For Tl (hcp), I look for the strain along [0001] under uniaxial stress at which the uniaxial stress comes to 0.086 GPa, within 0.010 GPa, using PET-OMat-S in UPET. I can run the calculations at -1, -0.5, +0.5 and +1 % and at no other settings.

I start at -1 % and get -0.116 GPa. The value so far is too low. Since more stretching needs more tensile stress, I move to -0.5 %, which gives -0.052 GPa.

Going by a straight line through the last two points, the target lies at about +0.58 %. So I take +0.5 %, the nearest setting, which gives 0.087 GPa. This meets the target 0.086 GPa within the tolerance, so no further runs are needed.

The table below lists all the runs I describe above, in the order I ran them.

| strain (%) | uniaxial stress (GPa) |
|---|---|
| -1 | -0.116 |
| -0.5 | -0.052 |
| 0.5 | 0.087 |